The task is to find, among 9 films with (11-20) faces, one whose ionisation energy is 5.943 eV within 0.080 eV. Candidates are calculated one by one with rSCAN, using VASP. The structures used here are those obtained from a preceding relaxation with PBE.

The table that follows lists the band gap of each candidate, taken from earlier calculations.

```
candidate          crystal structure                    film  band gap (eV)
SrMg2N2(11-20)                 P-3m1                   7.3 Å           0.96
HgCdTe2(11-20)                   R3m                   7.1 Å           1.25
In2BiSb(11-20)                     –  7 Å, Bi at the surface           0.37
BeSe(11-20)                 wurtzite                  14.6 Å           3.56
Mg5Se2S3(11-20)                  R3m                   6.2 Å           3.36
GaAlN2(11-20)                    R3m                   9.5 Å           2.32
BaPbSeS(11-20)                   R3m                   9.0 Å           2.20
AlGaPN(11-20)                   P3m1                   8.9 Å           0.85
Ge2SnTe2Se(11-20)               P3m1                   4.2 Å           0.97
```

For films with (11-20) faces, earlier results link a larger band gap to a higher ionisation energy in most cases. The choice of the next candidate follows this rule. We begin with BaPbSeS(11-20), which gives 4.326 eV. This is too low, so a crystal with a larger band gap comes next: BeSe(11-20), with 3.56 eV. It gives 6.293 eV. According to a straight line through the two most recent results, the target corresponds to a band gap of about 3.32 eV. Of the crystals not yet calculated, Mg5Se2S3(11-20), with 3.36 eV, lies nearest, and it gives 6.346 eV. The result for Mg5Se2S3(11-20) moved away from the target, against the rule of thumb, so the band gap is evidently not all that counts. The search therefore continues. With the last value too high, GaAlN2(11-20) is taken next, as its band gap (2.32 eV) is smaller. The calculation yields 5.970 eV. That matches the target of 5.943 eV within the tolerance, so this is the crystal that was looked for.